### Target volume per atom for NbPt6Mo (P-6m2): a search over strain along [0001] under uniaxial stress

Here the strain along [0001] under uniaxial stress is varied until the calculated volume per atom of NbPt6Mo (P-6m2) lies within 0.010 Å³ of 15.804 Å³. All runs use PET-OMat-S in UPET. The available settings are -2, -1, 0, +1 and +2 %, and runs at any other setting are not possible.

The initial run is made at -1 % and returns 15.684 Å³. It is known that stretching a crystal usually gives it more volume. With the value so far too low, the workflow continues on the side this indicates and calculates 0 %, which yields 15.746 Å³.

Following a straight line through the previous two runs, the target should lie near +0.9 %. The nearest setting that can be used is +1 %, and it yields 15.806 Å³. The value is close enough to the target, and the workflow ends the search at this point.

Each run mentioned above appears in the table below, listed in the order of execution.

```
strain (%)  volume per atom (Å³)
-1                        15.684
0                         15.746
1                         15.806
```